# Screening of point defects in crystals that contain sulfur for a target maximum gap near the Fermi level

A maximum gap near the Fermi level of 0.518 eV, within 0.060 eV, is the target for a search among 8 point defects in crystals that contain sulfur. Each candidate is calculated in turn with PBE+D4 in CP2K. The table below lists the distance to the site's neighbours of each candidate, taken from earlier calculations.

```
candidate   crystal structure                             defect  mean distance to neighbours (Å)
LiGaS2                    R3m                           7.14% Br                           2.7132
Cd4TeSe2S                Pmm2                              25% P                           2.5071
Zn3Cd2SeS4                R3m         Br-doped, cell of 30 atoms                           2.6943
Sr4Se3S                  R-3m          P-doped, cell of 32 atoms                           3.0866
SbSBr                    Pnma         Se-doped, cell of 24 atoms                           2.7387
As2S3                       –  Te-doped, sheet, cell of 20 atoms                           2.6603
Cd4SeS3                  P3m1                           6.25% In                           2.5640
Cd4TeS3                 P-43m         As-doped, cell of 32 atoms                           2.6114
```

Among point defects in crystals that contain sulfur, a larger distance to the site's neighbours has mostly gone with a larger maximum gap near the Fermi level in earlier results. The choice of candidate is guided by this. Calculation of the first candidate, Te-doped As2S3, yields 1.865 eV. With the result too high, Cd4SeS3 with 6.25% In is calculated next, as its distance to the site's neighbours of 2.5640 Å is smaller. The value obtained is 0.508 eV. The crystal sought is thereby found, and no further candidates are examined.